The question is which of 14 crystals of two elements has a maximum zone-centre phonon frequency without LO shift of 523 cm⁻¹, within 20 cm⁻¹. I calculated candidates one at a time using PET-OMat-S in UPET.

Earlier calculations already give the mean nearest-neighbour distance for all candidates. Here they are:

| candidate | mean nearest-neighbour distance (Å) |
|---|---|
| Co9Cu5 (P3m1) | 2.4634 |
| BaB6 (Pm-3m) | 1.9515 |
| Ge3C (P-4m2) | 2.1816 |
| CoW15 (Pm-3m) | 2.7412 |
| AgSn3 (I4/mmm) | 3.2672 |
| NbO2 (P4_2/mnm) | 2.0433 |
| CeMg (CsCl type) | 3.3126 |
| TaO2 (P4_2/mnm) | 2.0163 |
| NiAg (WC type) | 2.7204 |
| Mn3S4 (Fd-3m) | 2.3836 |
| LaP (rock salt) | 3.0261 |
| Si7Sn (P-43m) | 2.4110 |
| GaAs (zinc blende) | 2.4922 |
| LaY2 (P-6m2) | 3.5952 |

For crystals of two elements, earlier results point to a pattern: a larger mean nearest-neighbour distance usually comes with a lower maximum zone-centre phonon frequency without LO shift. That is what I went by here. For Si7Sn, the first one I calculated, the maximum zone-centre phonon frequency without LO shift is 474 cm⁻¹. Since the result is below the target, I picked Mn3S4, with a smaller mean nearest-neighbour distance of 2.3836 Å. Its result is 334 cm⁻¹. The result for Mn3S4 moved away from the target, against the rule of thumb, so mean nearest-neighbour distance is not all that counts. I continued the search. To bring the value up I chose TaO2, with a smaller mean nearest-neighbour distance (2.0163 Å). It gives 671 cm⁻¹. From a linear estimate over the last two runs, the mean nearest-neighbour distance should be about 2.1776 Å. The closest remaining candidate is Ge3C at 2.1816 Å, which gives 529 cm⁻¹. That matches the target of 523 cm⁻¹ within the tolerance, so this crystal is the one, found after four runs.